Effect of biaxial strain in the (001) plane on the density of TiSn3S8 (Pm)

Target: a density of 4.260 g/cm³ for TiSn3S8 (Pm), within 0.006 g/cm³. Setting varied: biaxial strain in the (001) plane. Method: PBE+D3(BJ) in VASP 6.6.1. The data set covers -0.8, 0, +0.8 and +1.6 % and no other settings.

At 0 %, the first run gives 4.219 g/cm³. The value so far is too low. Since stretching a crystal usually lowers its density, the next run uses −0.8 %. It gives 4.259 g/cm³. This matches the target of 4.260 g/cm³ within the tolerance. The search stops after two runs.